# Control of the density of Nb2WMo2 (R-3m) by biaxial strain in the (0001) plane

At which biaxial strain in the (0001) plane does the density of Nb2WMo2 (R-3m) reach 11.42 g/cm³, within 0.01 g/cm³? We answer this with r2SCAN calculations in VASP. Calculations are available only at -3, -2, -1 and 0 %.

At 0 %, the result is 11.26 g/cm³. With the value too low, the next step follows from physics: stretching a crystal usually lowers its density. Hence -1 %, giving 11.34 g/cm³. From a straight line through the last two points, the target lies near -2.0 %. The run at -2 %, closest to it, yields 11.42 g/cm³. This satisfies the tolerance, and the search is complete after three runs.